Finding the biaxial strain in the (110) plane that gives ZrVIrSi2 (I-4m2) the right in-plane stress

Calculations with SevenNet-0 in SevenNet are used to track down the biaxial strain in the (110) plane at which the in-plane stress of ZrVIrSi2 (I-4m2) comes to 4.7 GPa, allowing a margin of 0.5 GPa. Runs are available at -2, -1, +1 and +2 % and at no other settings.

A first calculation at −2 % yields −5.5 GPa. So far the result is too low. Physics offers a guide here: more stretching needs more tensile stress. Following that hint, the next run uses +1 % and yields 2.5 GPa. Fitting a straight line to the last two points puts the target near +1.8 %. At +2 %, the nearest setting available, the result is 4.8 GPa. That falls inside the tolerance, which brings the search to a close.